The aim is to find, among 9 films that contain tin, one with an ionisation energy of 4.8 eV, within a tolerance of 0.1 eV. The calculations use PBEsol in VASP 6.6.1 and are done one candidate at a time. The mean nearest-neighbour distance of each candidate is known from earlier calculations and is listed below.

\begin{tabular}{lrrr}
\hline
candidate & crystal structure & film & mean nearest-neighbour distance (Å) \\
\hline
Sn7Se5S2(110) & C2/m & 8.1 Å & 2.68 \\
SnPb2TeSe2(100) & Immm & 8.7 Å & 2.86 \\
HfSnO4(100) & Cmmm & 13.5 Å & 2.02 \\
SnSeS(110) & Imma & 8.0 Å & 2.56 \\
Sn2PbTe2Se(11-20) & P3m1 & 6.6 Å & 2.82 \\
MgSnO2(010) & P2\_1/m & 7.0 Å & 2.02 \\
Si2GeSnC2(010) & Cm & 3.4 Å & 1.93 \\
SnSiO4(010) & Cmmm & 9.7 Å & 1.85 \\
SnPbTe2(11-20) & R-3m & 9.0 Å & 2.98 \\
\hline
\end{tabular}

The choice is guided by what earlier results show for films that contain tin: where the mean nearest-neighbour distance is larger, the ionisation energy is mostly lower.

First we calculate SnSiO4(010), which gives 7.0 eV. The result lies above the target, so the search moves to a larger mean nearest-neighbour distance. Sn7Se5S2(110), at 2.68 Å, gives 4.8 eV. So this is the crystal that was looked for, and no further candidates need to be checked.